I searched for the pressure at which the minimum direct gap of H4CN2O (P2_12_12) comes to 7.978 eV, with a tolerance of 0.004 eV, running HISS in the unnamed plane-wave code. For the structures I used rVV10 relaxations done in advance, with a different method from the one used here. I can only run the calculations at 0, 0.5, 1 and 2 GPa, so the answer has to come from one of those settings.

First I tried 0 GPa. That gives 7.818 eV. A run at one limit of the range gave a value that is too low. The search can only move inward from there. Next comes 0.5 GPa, with a result of 7.979 eV. That falls inside the tolerance, and the search took two runs in total. An interpolation between the runs puts the exact value of 7.978 eV at about 0.497 GPa.